The aim is to identify, among 10 crystals of three elements, one with an effective electron mass of 0.38 mₑ within 0.01 mₑ. The candidates are calculated one after the other with PBEsol+D3 in GPAW. Earlier calculations provide the minimum direct gap for every candidate. These values are collected in the following table.

\begin{tabular}{lr}
\hline
candidate & minimum direct gap (eV) \\
\hline
ZnCdSe2 (P3m1) & 0.7 \\
CdZnS2 (P3m1) & 1.4 \\
Ga3AsP2 (P3m1) & 1.2 \\
CdGeO3 (R-3c) & 1.1 \\
Al2SeS (R3m) & 2.3 \\
Ga3InSe4 (P3m1) & 0.5 \\
Ga2SeS (P6\_3mc) & 1.1 \\
CuSbBr4 (P2/m) & 0.8 \\
In4Se3S (P3m1) & 0.5 \\
In2SeS (R3m) & 0.5 \\
\hline
\end{tabular}

Among crystals of three elements, earlier results indicate that the effective electron mass is mostly larger where the minimum direct gap is larger. The candidates are selected with this in mind. The search begins with In4Se3S, and its effective electron mass is found to be 0.08 mₑ. A crystal with a larger minimum direct gap is needed because the last value is too low. The choice falls on CdZnS2 (minimum direct gap 1.4 eV), which gives 0.15 mₑ. To raise the result, a crystal with a larger minimum direct gap is required, and Al2SeS, with 2.3 eV, is selected. It gives 0.43 mₑ. The search closes without a crystal being identified. From the values computed so far and from the guiding rule, a minimum direct gap between 1.4 eV and 2.3 eV is indicated for the sought crystal. No candidate that remains untried lies within this range. The nearest value, 0.43 mₑ, was found for Al2SeS.